The aim is to identify, among 9 films that contain silicon, one with a work function of 5.218 eV within 0.040 eV, and to this end the candidates are calculated one at a time with PBE in Quantum ESPRESSO.

For each of the candidates, the mean nearest-neighbour distance is known from previous calculations, as summarised in the table that follows.

| candidate | crystal structure | film | mean nearest-neighbour distance (Å) |
|---|---|---|---|
| TiSiGe(110) | F222 | 8.5 Å | 2.55 |
| Si3Sn3Se2O10(010) | – | 10 Å, Se at the surface | 1.91 |
| TaSiC2(10-10) | P6_3mc | 11.1 Å | 1.93 |
| ZrHfSi2(010) | Pmc2_1 | 15.9 Å | 2.58 |
| PdPtSi2(010) | Pmc2_1 | 12.1 Å | 2.42 |
| CoNiSiGe(100) | P2_1 | 4.6 Å | 2.36 |
| V2CoRuSi2(100) | Pmn2_1 | 3.7 Å | 2.33 |
| LaPd2Si2(100) | I4/mmm | 6.5 Å | 2.58 |
| SrSi2(110) | I4_1/amd | 6.3 Å | 2.62 |

Earlier results for films that contain silicon show that those with a larger mean nearest-neighbour distance mostly have a smaller work function, and this trend guides the choice of candidates. The search opens with CoNiSiGe(100), for which the work function comes to 4.590 eV. The result lies below the target, so the next candidate should have a smaller mean nearest-neighbour distance. This is TaSiC2(10-10), whose mean nearest-neighbour distance is 1.93 Å, and it yields 4.019 eV. Against the rule of thumb, TaSiC2(10-10) takes the value further from the target, so the mean nearest-neighbour distance evidently does not decide the outcome on its own. The search goes on from here. With the value too low, the next choice is Si3Sn3Se2O10(010), which has a smaller mean nearest-neighbour distance of 1.91 Å and gives 5.199 eV. This crystal thus meets the target of 5.218 eV, which concludes the search.